Which of the crystals that contain germanium has the wanted band gap

Using HSE06 in the unnamed plane-wave code, we calculate the band gap of candidates from a set of 13 crystals that contain germanium, one at a time, until one lies within 0.200 eV of 3.176 eV. Structure relaxation was done beforehand, using PBEsol. We already know the mean atomic mass of all candidates. Here it is:

```json
[
  {"candidate": "Sc2SiGeO7", "structure": "Cm", "mean atomic mass (u)": 28},
  {"candidate": "GeSnTe2", "structure": "R-3m", "mean atomic mass (u)": 112},
  {"candidate": "Si4Ge", "structure": "R3m", "mean atomic mass (u)": 37},
  {"candidate": "Hf2GeN2O3", "structure": "Cmc2_1", "mean atomic mass (u)": 63},
  {"candidate": "Ge2BiSbSe5", "structure": "Cm", "mean atomic mass (u)": 97},
  {"candidate": "TiGeO4", "structure": "Pmmm", "mean atomic mass (u)": 31},
  {"candidate": "Mn4Si3Ge", "structure": "R3", "mean atomic mass (u)": 47},
  {"candidate": "Hf3Ge3N4O6", "structure": "Amm2", "mean atomic mass (u)": 57},
  {"candidate": "Ru4SiGe3", "structure": "R3", "mean atomic mass (u)": 81},
  {"candidate": "Co4SiGe3", "structure": "R3", "mean atomic mass (u)": 60},
  {"candidate": "Zr2HfGeO8", "structure": "Pm", "mean atomic mass (u)": 47},
  {"candidate": "Si5Ge6Sn", "structure": "Pm", "mean atomic mass (u)": 58},
  {"candidate": "Ge3PbO8", "structure": "Cmmm", "mean atomic mass (u)": 46}
]
```

Among crystals that contain germanium, a higher mean atomic mass mostly goes with a smaller band gap, according to earlier results. That helps us decide which candidate to try.

1. The search begins with GeSnTe2. Its band gap is 0.345 eV.
2. We are below the target. The next crystal, Ru4SiGe3, has a lower mean atomic mass (81 u) and gives 0.603 eV.
3. That is too low, so we move to a crystal with a lower mean atomic mass: Zr2HfGeO8, at 47 u. It gives 5.484 eV.
4. A linear estimate from the last two results points to a mean atomic mass of roughly 63 u. The closest candidate left is Hf2GeN2O3, at 63 u, which gives 3.325 eV.

With this result, the crystal we were after has been found.